## A target elastic constant C12 among crystals of space group R3c

This search runs through 12 crystals of space group R3c one by one. It stops at an elastic constant C12 of 44.95 GPa, within 4.00 GPa. All calculations use SevenNet-0+D3(BJ) in SevenNet.

Earlier calculations give the mean nearest-neighbour distance of each candidate:

```
candidate  mean nearest-neighbour distance (Å)
CdTiO3                                    1.95
NaVS3                                     2.25
HfCdO3                                    2.09
ScAlO3                                    1.91
NaSbS3                                    2.50
NaNbO3                                    2.00
ZrCdO3                                    2.11
NaTaS3                                    2.37
NaNbS3                                    2.38
AlInO3                                    1.94
LiNbO3                                    1.93
MgTiO3                                    1.90
```

Among crystals of space group R3c, a larger mean nearest-neighbour distance mostly goes with a lower elastic constant C12. Earlier results show this. The choice of candidate follows it.

The opening candidate, AlInO3, yields 149.27 GPa.

The value lies above the target. A candidate with a larger mean nearest-neighbour distance is needed. NaNbS3, at 2.38 Å, gives 47.29 GPa.

NaNbS3 gives 47.29 GPa. This meets the target, after two runs.